### Tuning the lattice parameter c of SrTi2PbO6 (P4/mmm) by pressure

For SrTi2PbO6 (P4/mmm), I need the pressure that brings the lattice parameter c to 3.940 Å, within 0.006 Å. The runs use revPBE in SIESTA. My choice is limited to 0, 5, 10 and 20 GPa.

The first run, at 0 GPa, gives 3.982 Å.

The value so far is too high. Since pressure usually shortens the lattice parameters, I moved to 10 GPa, which gave 3.911 Å.

Drawing a straight line through the last two results, I expect the target at about 5.9 GPa. At 5 GPa, the nearest setting, the result is 3.943 Å.

This result is within the tolerance, so no further runs are needed.

The table lists every run so far, in the order of execution.

\begin{tabular}{lr}
\hline
pressure (GPa) & c (Å) \\
\hline
0 & 3.982 \\
10 & 3.911 \\
5 & 3.943 \\
\hline
\end{tabular}